Finding the pressure that gives TaSbO5 (I4mm) a chosen volume per atom

The aim here is to find the pressure that gives TaSbO5 (I4mm) a volume per atom of 17.7 Å³, within 0.1 Å³. All runs use PET-OMAD-S, in UPET 0.3.1. Runs are available only at 0, 2.5, 5, 7.5 and 10 GPa.

The first setting is 0 GPa. It gives 18.5 Å³. The next run uses 5 GPa and gives 17.7 Å³. This choice follows from the last result, which was too high, and from the fact that pressure lowers the volume per atom. This is within the tolerance. The search ends here.